We search for the biaxial strain in the (001) plane that brings the maximum zone-centre phonon frequency without LO shift of Cs2BrCl (P4/mmm) to 98.07 cm⁻¹. The tolerance is 1.00 cm⁻¹. All runs use PBEsol in Quantum ESPRESSO. Calculations can be done for -3, -1.5, 0, +1.5 and +3 % and for no other setting.

First run: at 0 %, the value is 93.97 cm⁻¹. The value is too low. With one point the direction is unclear. At -3 %, the second run gives 106.82 cm⁻¹. A straight line through the last two runs reaches the target at about -1.0 %. The nearest available setting is -1.5 %. It gives 100.39 cm⁻¹. The search ends without a match. Settings -1.5 % and 0 % are neighbours, and 98.07 cm⁻¹ falls between their results. Neither lies within the tolerance. Closest is -1.5 %, which gives 100.39 cm⁻¹. Interpolating between the two results gives about -1.0 %.